# The biaxial strain in the (001) plane at which Si5Ge4SnC2 (Pm) reaches the wanted mean nearest-neighbour distance

I looked for the biaxial strain in the (001) plane at which Si5Ge4SnC2 (Pm) has a mean nearest-neighbour distance of 2.150 Å, within 0.001 Å. The runs used PET-OMAD-S in UPET. We can only run it at -1.5, -1, -0.5 and 0 %.

The starting point was -0.5 %, which gave 2.154 Å. The value is too high. From physics, stretching a crystal usually moves its atoms apart. So the next run uses -1 %. The result is 2.150 Å. This lies within the tolerance of the target. The search took two runs.